Search among crystals that contain cadmium for a chosen mean nearest-neighbour distance

The question here is which of 16 crystals that contain cadmium has a mean nearest-neighbour distance of 2.37 Å, within 0.04 Å. The mean nearest-neighbour distance was calculated with AM05 in SIESTA, for one candidate at a time.

For all candidates, the mean atomic mass is already known. The values are given in the following table.

```
candidate          mean atomic mass (u)
Cd3Hg2Se3S2 (R3m)                   104
ZnCd3Au4 (R-3m)                     149
Cd2CuAuPb2 (F222)                   150
CdHgS2 (P-4m2)                       94
Cd2Au (I4/mcm)                      141
CdS (P6_3mc)                         72
MgCd2HgSe4 (Cm)                      96
CdPd (P4/mmm)                       109
Y2CdSiO6 (R-3)                       41
SrCd2Sb2 (P-3m1)                    111
CdSb2O6 (P-31m)                      50
NbVZnCdO7 (P1)                       39
ZnCdHg3Te4Se (Cm)                   137
SrCd2S3 (Cmmm)                       68
Cd4Te3Se (Pmm2)                     114
CdO (rock salt)                      64
```

In earlier results for crystals that contain cadmium, the mean atomic mass and the mean nearest-neighbour distance mostly rise together, so that a higher mean atomic mass goes with a larger mean nearest-neighbour distance. We use this to pick candidates.

We started with CdS, which gives 2.52 Å. This is above the target, so we turned to CdSb2O6, whose mean atomic mass of 50 u is lower. Its result is 2.07 Å. Fitting a straight line to the last two results gives a mean atomic mass of about 65 u for the target. The next candidate is CdO (64 u), the nearest one remaining, which gives 2.36 Å. This crystal is the one we were looking for, and the search ends here.